Among 14 crystals of three elements, we look for one with a transverse speed of sound of 5.3 km/s, to within 0.2 km/s. Candidates are calculated one after another with PET-OMat-S+D3(BJ) in UPET 0.3.1. Table: mean nearest-neighbour distance for each candidate, taken from earlier calculations.

| candidate | structure | mean nearest-neighbour distance (Å) |
|---|---|---|
| Ga2SbAs | P3m1 | 2.529 |
| CrSbO4 | Cmcm | 1.919 |
| Ga3In2N5 | R3m | 1.987 |
| LaLuO3 | P-6m2 | 2.287 |
| ScInN2 | P4/mmm | 2.285 |
| Sc7InN8 | P2/m | 2.231 |
| CsHgSb | P6_3/mmc | 3.235 |
| YSc5N6 | P4/mmm | 2.219 |
| Hg2SeS | P3m1 | 2.598 |
| AlIn4As5 | I-4m2 | 2.593 |
| Sc3Al2N5 | Immm | 2.101 |
| Ga2Te2Se | Cc | 2.490 |
| Mg8Te7Se | Pmm2 | 2.724 |
| LiInTe2 | R3m | 2.698 |

Earlier results for crystals of three elements show that those with a larger mean nearest-neighbour distance mostly have a lower transverse speed of sound. This guides the choice of the next candidate. The calculation for YSc5N6, the first candidate, gives 5.7 km/s. Too high, so we move to a larger mean nearest-neighbour distance. For LaLuO3, with 2.287 Å, the result is 2.3 km/s. The result is too low. With a smaller mean nearest-neighbour distance of 2.231 Å, Sc7InN8 is next and gives 5.4 km/s. This crystal is the one sought, and the search ends.